## Crystals of four elements: screening by formation energy

This entry looks for a formation energy of -2.7945 eV/atom, to within 0.0900 eV/atom, among 15 crystals of four elements, calculating one candidate at a time with PBEsol in CP2K.

Previous calculations give these volumes per atom for the candidates.

```json
[
  {"candidate": "ScNbPb2O6", "structure": "P4/mmm", "volume per atom (Å³)": 13.452},
  {"candidate": "CoNiRuSi6", "structure": "Imm2", "volume per atom (Å³)": 13.473},
  {"candidate": "Cs4Cd3PbBr12", "structure": "Im-3m", "volume per atom (Å³)": 35.551},
  {"candidate": "ZrSiGe4Sn2", "structure": "Pm", "volume per atom (Å³)": 27.426},
  {"candidate": "HfVSn2O8", "structure": "Immm", "volume per atom (Å³)": 11.884},
  {"candidate": "Ba2CdHgO4", "structure": "Pmn2_1", "volume per atom (Å³)": 17.557},
  {"candidate": "LaTiSO2", "structure": "P4/mmm", "volume per atom (Å³)": 14.886},
  {"candidate": "Ti3WSi2Ge2", "structure": "Pm", "volume per atom (Å³)": 15.248},
  {"candidate": "ZrTiPb2O6", "structure": "P4/mmm", "volume per atom (Å³)": 13.379},
  {"candidate": "ScCuW2O8", "structure": "C2/c", "volume per atom (Å³)": 11.215},
  {"candidate": "TaWCN", "structure": "Pmm2", "volume per atom (Å³)": 10.497},
  {"candidate": "TaPb2BiO6", "structure": "C2/m", "volume per atom (Å³)": 15.242},
  {"candidate": "AlPb2PS6", "structure": "Fm-3m", "volume per atom (Å³)": 20.237},
  {"candidate": "Cd3HgTe2Se2", "structure": "Pm", "volume per atom (Å³)": 31.966},
  {"candidate": "LuAl2GaO6", "structure": "R3", "volume per atom (Å³)": 10.055}
]
```

Within crystals of four elements, earlier results mostly pair a larger volume per atom with a higher formation energy. The selection follows this.

First candidate: Cs4Cd3PbBr12, with a formation energy of -1.4522 eV/atom. Too high. Next is ZrSiGe4Sn2, which has a smaller volume per atom (27.426 Å³), giving 0.2171 eV/atom. So the rule of thumb fails for ZrSiGe4Sn2, whose result moved away from the target. Other factors besides volume per atom are at work, and the search continues. With the value too high, TaWCN comes next for its smaller volume per atom of 10.497 Å³, and it gives -0.7533 eV/atom. With the value too high, LuAl2GaO6 comes next for its smaller volume per atom of 10.055 Å³, and it gives -2.8516 eV/atom. That matches the target within tolerance, and the search ends with this crystal.